The task is to find the biaxial strain in the (001) plane at which CoNi2PdGe4 (Pm) has a mean nearest-neighbour distance of 2.3424 Å, give or take 0.0010 Å. We use PBEsol in VASP 6.6.1 and try one setting after another. Only -3.6, -2.4, -1.2 and 0 % are available as settings for the runs, and any answer must be chosen from among them.

The first run is made at 0 % and gives a value of 2.3498 Å.

Because the current value is too high, we need to push it the other way. Here a basic physical fact helps: stretching a crystal usually moves its atoms apart. Following it, we choose -1.2 % and obtain 2.3430 Å. The result lies within the tolerance, which means the search is finished. Reaching 2.3424 Å took two runs.